Among 15 silver-doped crystals that contain oxygen, which one has a substitution energy of 9.886 eV, to within 0.300 eV? Candidates are calculated one after the other with PET-OMat-S in UPET.

Values of the change in volume per atom from earlier calculations are available for each candidate and are shown in the table below.

\begin{tabular}{lrrr}
\hline
candidate & crystal structure & defect & change in volume (\%) \\
\hline
MgZnO2 & P3m1 & Ag-doped, cell of 36 atoms & 1.8 \\
Mg2ZnO3 & P-3m1 & Ag-doped, cell of 24 atoms & 3.0 \\
HfPbO3 & R3c & Ag-doped, cell of 30 atoms & -2.8 \\
MgZn2O3 & P3m1 & Ag-doped, cell of 36 atoms & 1.7 \\
SiGe3O8 & Cmmm & Ag-doped, cell of 48 atoms & 3.4 \\
MgZn3O4 & P3m1 & Ag-doped, cell of 32 atoms & 2.0 \\
SrCu2O3 & Cmmm & Ag-doped, cell of 36 atoms & 1.4 \\
MgTiB2O6 & R-3 & Ag-doped, cell of 40 atoms & 2.9 \\
MgGeO3 & R-3 & Ag-doped, cell of 40 atoms & 2.4 \\
Al2CdSO3 & R-3m & Ag-doped, cell of 28 atoms & -0.3 \\
SiGeO4 & Cmmm & Ag-doped, cell of 24 atoms & 6.2 \\
TiZnO3 & R-3 & Ag-doped, cell of 40 atoms & 2.0 \\
MgZn2Cd2O5 & R3m & Ag-doped, cell of 30 atoms & -0.6 \\
La2CuO4 & Cmce & Ag-doped, cell of 28 atoms & 5.6 \\
Na3BiO4 & P2/c & Ag-doped, cell of 32 atoms & 1.2 \\
\hline
\end{tabular}

The selection of candidates is guided by earlier results for silver-doped crystals that contain oxygen, in which a larger change in volume per atom mostly goes with a higher substitution energy.

Ag-doped MgTiB2O6 is taken as the first candidate. The calculated substitution energy is 6.350 eV. This is too low, so a crystal with a larger change in volume per atom is chosen next: Ag-doped La2CuO4, with a change in volume per atom of 5.6 %. It gives 1.579 eV. For Ag-doped La2CuO4, the value departs from the target rather than approaching it. This indicates that other factors besides the change in volume per atom play a role. The search goes on. Since the result falls short of the target, the next candidate should have a larger change in volume per atom. Ag-doped SiGeO4, at 6.2 %, is selected and yields 9.691 eV. This is the crystal that was sought, and the search concludes here.